For 10 crystals that contain scandium, the question is which one reaches a band gap of 0.56 eV within 0.10 eV. One candidate after another is calculated with LDA, using Quantum ESPRESSO.

Listed below is the mean atomic mass of each candidate, known before the search.

\begin{tabular}{lr}
\hline
candidate & mean atomic mass (u) \\
\hline
Sc2O3 (R-3c) & 28 \\
ScTiO3 (R3c) & 28 \\
ScNi (CsCl type) & 52 \\
YScInN3 (Imm2) & 48 \\
MgScAu2 (Heusler) & 116 \\
ScTi3N4 (Pm-3m) & 31 \\
ScAl3N4 (P3m1) & 23 \\
YScAl2N4 (Pmm2) & 30 \\
Sc2NiPd (Heusler) & 64 \\
YSc3In2N6 (C2/m) & 45 \\
\hline
\end{tabular}

Earlier results for crystals that contain scandium show that those with a higher mean atomic mass mostly have a smaller band gap, and this guides the choice.

As a starting point, ScNi is calculated, giving a band gap of 0.00 eV. Too low a result leads to YSc3In2N6, a candidate with a lower mean atomic mass (45 u). The calculation gives 0.57 eV. That crystal meets the target of 0.56 eV, and the search stops here.